# VW3Si6Ge2 (Cm): adjusting biaxial strain in the (100) plane to reach a chosen in-plane stress

Goal: find the biaxial strain in the (100) plane at which the in-plane stress of VW3Si6Ge2 (Cm) reaches 4.224 GPa, within 0.900 GPa. We run PBEsol calculations in CP2K 2026.2. We can run the calculations only at -2, -1, +1 and +2 %.

Starting point -2 %. Result: -9.743 GPa.

The current value is too low. Because more stretching needs more tensile stress, the search continues with +1 % and gets 4.329 GPa. The value is close enough to 4.224 GPa, so the search closes after two runs.